The task is to find the share of Pd replaced by Au that brings the volume per atom of Pd (fcc) to 15.06 Å³. A deviation of up to 0.10 Å³ is accepted. We use PBEsol in VASP. The available settings are 0, 25, 50, 75 and 100 %. No others can be used.

The first run, at 50 %, gives 15.70 Å³. The value is too high. A single run gives no direction, so we try 100 %. The result is 17.00 Å³. A straight line through the last two runs reaches the target at about 25 %. The nearest available setting is 25 %. It gives 15.12 Å³. The value falls within the tolerance. The search took three runs in all.